Calculations with CP2K 2026.2, using PBEsol, are performed candidate by candidate in order to find which of 8 crystals of space group Imma that contain oxygen has an effective electron mass of 0.95 mₑ, within 0.02 mₑ. Structural relaxation had been carried out in advance with r2SCAN. Earlier calculations give the band gap of each candidate, as listed in the table below.

| candidate | band gap (eV) |
|---|---|
| BaHfTi2O7 | 2.5 |
| ScAlO3 | 3.4 |
| BaHfSn2O7 | 2.3 |
| LiWBiO6 | 1.4 |
| BaZrTi2O7 | 2.4 |
| LiWSbO6 | 2.8 |
| YAlO3 | 4.3 |
| BaTi2SnO7 | 1.1 |

In earlier results for crystals of space group Imma that contain oxygen, the band gaps and effective electron masses have mostly risen together, a larger band gap usually meaning a larger effective electron mass. The selection follows this pattern.

The first candidate is BaZrTi2O7, whose effective electron mass comes out at 0.77 mₑ. Being too low, the result points towards a larger band gap. The choice falls on LiWSbO6 (2.8 eV), which gives 0.96 mₑ. This is the crystal that was sought, and the search ends after two runs.